### Tuning the lattice parameter a of Li2Fe3TeO8 (P6_3mc) by varying the pressure

Here it is shown how the pressure can be found at which the lattice parameter a of Li2Fe3TeO8 (P6_3mc) equals 6.033 Å to within 0.005 Å. Each run is a calculation with SevenNet-0 in SevenNet. It should be kept in mind that runs are possible at 0, 1.5, 3 and 4.5 GPa and at no other settings.

A value of 5.997 Å is found in the first run, which is made at 1.5 GPa.

A value that is too low has been obtained. As pressure usually shortens the lattice parameters, the next run is made at 0 GPa. This run yields 6.033 Å. The difference from the target, 6.033 Å, is now within the tolerance, so the search can be ended.